# A screen of crystals of space group Cm for a chosen net spin moment per atom

Which of 12 crystals of space group Cm has a net spin moment per atom of 0.808 μB, within 0.060 μB? We calculate the net spin moment per atom one candidate at a time with PBE in VASP.

The table below lists the density of states near the Fermi level for each candidate, as known from earlier calculations.

| candidate | DOS within 0.2 eV of the Fermi level (states/eV per atom) |
|---|---|
| Co5NiPd | 1.1 |
| Na2MnSnTe4 | 0.4 |
| FeNi | 0.8 |
| MnFe5Co | 1.0 |
| Co5NiRu | 1.4 |
| NbVWO6 | 0.5 |
| MnSnBi2O6 | 0.1 |
| MnFe5Ge2Sn2 | 0.5 |
| Fe3NiC4 | 0.6 |
| AlCoNi | 0.9 |
| Mn2BiSbO6 | 0.1 |
| HfFe5Ge2Sn2 | 0.7 |

The choice is guided by earlier results for crystals of space group Cm: where the density of states near the Fermi level is higher, the net spin moment per atom is mostly larger as well. First up is MnSnBi2O6: 0.464 μB. Below target, so we choose a higher density of states near the Fermi level. Na2MnSnTe4 (0.4 states/eV per atom) gives 0.448 μB. With Na2MnSnTe4, the value moved away from the target despite the rule of thumb. Since density of states near the Fermi level does not settle it alone, the search continues. With the result too low, we turn to Fe3NiC4, which has a higher density of states near the Fermi level (0.6 states/eV per atom). Result: 0.710 μB. A linear estimate based on the last two results gives a density of states near the Fermi level of about 0.7 states/eV per atom. Of the remaining crystals, HfFe5Ge2Sn2 is closest at 0.7 states/eV per atom, and its result is 0.838 μB. That matches the target of 0.808 μB, and the search among crystals stops here.